# Matching a target mean nearest-neighbour distance among crystals that contain phosphorus

Which of 13 crystals that contain phosphorus has a mean nearest-neighbour distance of 2.7010 Å, within 0.0400 Å? The mean nearest-neighbour distance is calculated with PBEsol in VASP, one candidate at a time.

Below, the candidates are listed with their known mean atomic masses.

```
candidate   structure  mean atomic mass (u)
Ga3InSb3P          Pm                 90.03
Nb2BP        P6_3/mmc                 56.90
YScP2          P4/mmm                 48.95
GaIn6As6P         R3m                 88.51
In6Sb2As3P         Cm                 99.02
Na2PBrO8           P3                 23.74
Y3GaP4          Pm-3m                 57.54
In4SbP2N          R3m                 82.12
NaLiAsPN4         I-4                 23.98
Al8SbAs3P4        R3m                 42.89
Al8AsP7            Cm                 31.72
K3Ag3P2          Pmmm                 62.86
BaPd2P2        I4/mmm                 82.42
```

Earlier results for crystals that contain phosphorus show that those with a higher mean atomic mass mostly have a larger mean nearest-neighbour distance. This guides the choice of the next candidate.

Candidate 1 is NaLiAsPN4. The calculation gives 1.8212 Å. Below the target. Next is GaIn6As6P, with a mean atomic mass of 88.51 u, which is higher. The calculation gives 2.5825 Å. The linear estimate from the last two results is a mean atomic mass of about 98.55 u. The closest remaining candidate is In6Sb2As3P (99.02 u). It gives 2.7348 Å. Since this lies within the tolerance, the search ends with this crystal.